**A target density of states near the Fermi level among films with (11-20) faces that contain oxygen**

The question here is which of 10 films with (11-20) faces that contain oxygen has a density of states near the Fermi level of 1.03 states/eV per atom, within 0.03 states/eV per atom. We calculate the density of states near the Fermi level for one candidate at a time, using PBE in VASP. For each candidate, the mean nearest-neighbour distance from earlier calculations is listed here.

```
candidate       crystal structure   film  mean nearest-neighbour distance (Å)
Tl2CO(11-20)                 P3m1  5.8 Å                                2.254
In2CO(11-20)                 P3m1  5.5 Å                                2.160
CoPdSeO(11-20)                R3m  9.5 Å                                2.018
MgPtO2(11-20)                R-3m  5.9 Å                                1.950
BaHfO2(11-20)                 R3m  3.7 Å                                2.098
PrCuO2(11-20)                R-3m  3.7 Å                                1.905
CoPdO2(11-20)                R-3m  8.6 Å                                1.906
TaWCO(11-20)                 P3m1  7.6 Å                                2.007
CoPtO2(11-20)                R-3m  7.1 Å                                1.909
CoPtSeO(11-20)                R3m  7.9 Å                                2.032
```

In films with (11-20) faces that contain oxygen, as earlier results show, the density of states near the Fermi level mostly decreases as the mean nearest-neighbour distance becomes larger. This served as our guide in the search.

1. We start with CoPtSeO(11-20), which gives 0.66 states/eV per atom.
2. The result is below the target. We therefore pick PrCuO2(11-20), whose mean nearest-neighbour distance is smaller at 1.905 Å, and obtain 1.02 states/eV per atom.

This is within the tolerance of the target value, so this crystal is the one we wanted and no further candidates need to be checked.